### Which strain along [100] under uniaxial stress gives Si4GeC3 (Cm) the required volume per atom

We search for the strain along [100] under uniaxial stress that brings the volume per atom of Si4GeC3 (Cm) to 12.849 Å³ within 0.009 Å³, using MACE-MPA-0 in MACE 0.3.16. The setup permits calculations at -4.5, -3, -1.5 and 0 % and at no other settings.

The first run, at 0 %, gives 12.908 Å³.

The current result is too high, and stretching a crystal usually gives it more volume. The search therefore tries -1.5 % next and obtains 12.843 Å³.

This lies within the tolerance around the target of 12.849 Å³, so the search stops after two runs.

Exactly 12.849 Å³ falls at approximately -1.36 % when we interpolate between runs.